**Finding the shear strain between [001] and [010] at which BaCaZr2O6 (Imm2) reaches a target band gap**

Which shear strain between [001] and [010] gives BaCaZr2O6 (Imm2) a band gap of 3.607 eV, allowing 0.004 eV? The answer comes from calculations with PBEsol, run in VASP. Runs can only be done at 0, +1.5, +3 and +4.5 %. Nothing in between is available.

We start at 0 % and obtain 3.688 eV. With the first run at an extreme setting giving too high a value, there was only one way to go, and +1.5 % was run next, giving 3.677 eV. The last step went the right way but not far enough, so the next run is at +3 %. It gives 3.649 eV. From a linear estimate through the last two points, the target lies near +5.2 %. The closest available setting, +4.5 %, yields 3.606 eV. This meets the tolerance, which ends the search after four runs.